The share of Pb replaced by Cd at which PbS (rock salt) reaches a target density

This section looks at the density of PbS (rock salt). We look for the share of Pb replaced by Cd where it equals 6.34 g/cm³, within 0.08 g/cm³. All runs use r2SCAN in the unnamed plane-wave code. Only the following settings are possible for the runs: 0, 25, 50, 75 and 100 %.

The first result, at 25 %, is 7.12 g/cm³.

This is too high. One run does not show which way to go. So we make a second run at 50 %. It gives 6.77 g/cm³.

A straight line through the last two runs reaches the target at about 81 %. The nearest setting we can use is 75 %. It gives 6.38 g/cm³.

So the target of 6.34 g/cm³ is met within the tolerance. It took three runs.

Here are all the runs, from first to last.

<table>
<tr><th>share replaced (%)</th><th>density (g/cm³)</th></tr>
<tr><td>25</td><td>7.12</td></tr>
<tr><td>50</td><td>6.77</td></tr>
<tr><td>75</td><td>6.38</td></tr>
</table>